Selecting from crystals of space group P3m1 that contain phosphorus by target elastic constant C12

Target: an elastic constant C12 of 41.46 GPa, within 1.00 GPa, among 10 crystals of space group P3m1 that contain phosphorus. Each candidate is calculated in turn using PET-OMAD-S in UPET 0.3.1.

Earlier calculations supply the volume per atom for the candidates, tabulated here.

| candidate | volume per atom (Å³) |
|---|---|
| Mg2ZnAsP | 18.9 |
| AlBSbP | 19.2 |
| Al2In2Sb3P | 29.4 |
| Ga3As2P | 21.8 |
| Mg2CdAsP | 20.4 |
| GaInSbP | 26.8 |
| In6Sb4AsP | 31.9 |
| GaBPN | 11.7 |
| Ca2Mg4Bi3P | 27.2 |
| Mg2HgAsP | 20.4 |

The choice is guided by earlier results for crystals of space group P3m1 that contain phosphorus: where the volume per atom is larger, the elastic constant C12 is mostly lower. The search starts with Mg2CdAsP, which gives 54.00 GPa. Too high, so the search moves to a larger volume per atom and takes GaInSbP, with 26.8 Å³. The result is 41.39 GPa. That matches the target of 41.46 GPa within the tolerance, so this is the crystal looked for, found after two runs.